### Crystals of space group Pmm2 that contain sulfur: screening by shear modulus

Target shear modulus: 22.3 GPa, within 1.0 GPa. Candidates: 11 crystals of space group Pmm2 that contain sulfur. Calculated one by one, PET-MAD-S 1.6, UPET. Below is the volume per atom for every candidate, taken from earlier calculations.

```
candidate    volume per atom (Å³)
Zn4TeSe2S                  23.231
CdGeCS                     17.907
MgCdSeS                    25.655
BeCdSeS                    20.774
ZnCdHg2SeS3                24.904
Mg3CdTe2SeS                29.242
SrZr2PbS6                  25.806
Mg3CdSeS3                  24.124
Cd2Hg2SeS3                 26.617
MgCdHg2S4                  25.047
ZrWS2                      15.924
```

Among crystals of space group Pmm2 that contain sulfur, earlier results link a larger volume per atom to a lower shear modulus in most cases. The choice follows this. First candidate: Cd2Hg2SeS3. Shear modulus: 13.4 GPa. Under target, so smaller volume per atom next. Candidate Mg3CdSeS3, volume per atom 24.124 Å³. Result: 19.4 GPa. Linear estimate for volume per atom: 22.919 Å³. Zn4TeSe2S is closest among those left, with 23.231 Å³. Value 29.4 GPa. Search stopped. The results so far and the search rule say the wanted crystal should have a volume per atom between 23.231 Å³ and 24.124 Å³. No untried candidate falls in that range. Closest result: Mg3CdSeS3, with 19.4 GPa.